To find an electron affinity of 5.4 eV, within 0.2 eV, among 11 single layers, we calculate the electron affinity of single candidates in turn, with MS2 in GPAW. The crystal structures used here had been relaxed beforehand with r2SCAN.

Below is the band gap of each candidate, taken from earlier calculations.

```
candidate  band gap (eV)
ZnBr2                3.9
ZnI2                 2.3
WMoSe4               1.5
CaH2O2               4.2
Ga8Se5S3             2.5
VSeS                 0.5
CdH2O2               2.6
CoBr2                1.5
MoSeS                1.5
NiH2O2               1.4
MgI2                 4.2
```

To choose the next candidate, we use a trend seen in earlier results for single layers: where the band gap is larger, the electron affinity is mostly smaller.

Starting with MoSeS, we obtain 4.3 eV. Too low, then, and so the next candidate should have a smaller band gap. We take VSeS (0.5 eV) and find 5.5 eV. That is close enough to the target of 5.4 eV, so this crystal is our answer.